## Finding a target degree of spin polarisation near the Fermi level among crystals of the CsCl type

Which of 15 crystals of the CsCl type has a degree of spin polarisation near the Fermi level of 27.2 %, within 3.0 %? We calculate the degree of spin polarisation near the Fermi level with PBE in GPAW, one candidate at a time.

We know the volume per atom of each candidate from earlier calculations, and the table shows these values.

| candidate | volume per atom (Å³) |
|---|---|
| FeRh | 13.70 |
| CuRh | 13.31 |
| CoPt | 13.73 |
| ZrCo | 16.30 |
| ScV | 19.55 |
| CoRu | 12.55 |
| MnCo | 11.67 |
| VFe | 12.06 |
| RhRu | 14.43 |
| FePt | 14.35 |
| HfV | 18.46 |
| MnHg | 18.02 |
| MnCd | 17.72 |
| MnRh | 14.03 |
| ZrV | 18.68 |

Earlier results for crystals of the CsCl type guide the search. In these crystals, the degree of spin polarisation near the Fermi level is mostly lower when the volume per atom is larger.

The search starts with CoPt, whose degree of spin polarisation near the Fermi level comes out as 86.5 %.

A larger volume per atom should bring the value down, so we try ScV (19.55 Å³) and find 15.6 %.

The last two points, on a straight line, place the target near a volume per atom of 18.60 Å³. We choose ZrV, whose volume per atom of 18.68 Å³ comes closest, and obtain 20.8 %.

From a straight line through the last two results, the target corresponds to a volume per atom of about 17.61 Å³. Of the crystals left, MnCd (17.72 Å³) fits best and returns 61.9 %.

A linear estimate from the last two results points to a volume per atom near 18.53 Å³. The closest remaining candidate is HfV (18.46 Å³), which yields 29.0 %.

With this result, the search has found the crystal it needs.